Finding the biaxial strain in the (001) plane that gives SrCaSi (Pnma) a chosen volume per atom

The aim is to find the biaxial strain in the (001) plane that gives SrCaSi (Pnma) a volume per atom of 30.579 Å³, to within 0.060 Å³. Runs with PET-MAD-S 1.6 in UPET settle the question. Runs are available only at the following settings: -1, 0, +1 and +2 %.

A first run at 0 % yields 30.236 Å³.

Going to +2 % is the natural next step, because the value is too low and stretching a crystal usually gives it more volume. The run at +2 % gives 31.004 Å³.

From a straight line through the two latest results, the target should be reached at roughly +0.9 %. At +1 %, the nearest setting available, the result is 30.619 Å³.

The result lies within the tolerance, and the search is finished.